For NbMoS4 (R3m), the strain along [1-100] under uniaxial stress is varied until the volume per atom comes to 16.806 Å³ within 0.020 Å³. Method: GFN1-xTB, program: tblite 0.8.0. The available settings are limited to -0.8, 0, +0.8 and +1.6 %.

Run 1, at 0 %: 16.768 Å³. Result so far: too low. It is known that stretching a crystal usually gives it more volume. Accordingly, +1.6 % was run next and gave 16.930 Å³. The target lies between the results at 0 % and +1.6 %, so +0.8 % is taken next. It gives 16.849 Å³. Neither 0 % nor +0.8 % gives a result within the tolerance, although the target of 16.806 Å³ lies between their results and no setting exists between the two. Closest result: 16.768 Å³, for 0 %. The target would be reached at about +0.38 % on a straight line between the two results.